# GaAlP2 (P-4m2): the pressure that gives the wanted density

For GaAlP2 (P-4m2), the pressure giving a density of 3.33 g/cm³ (within 0.01 g/cm³) is determined by a series of r2SCAN runs in the unnamed plane-wave code. Calculations are available for 0, 1.5, 3 and 4.5 GPa only.

Starting at 0 GPa, a value of 3.23 g/cm³ is obtained. So far the value is too low. 3 GPa is tried next, since pressure raises the density. It gives 3.33 g/cm³. This is within the tolerance, and the search is ended.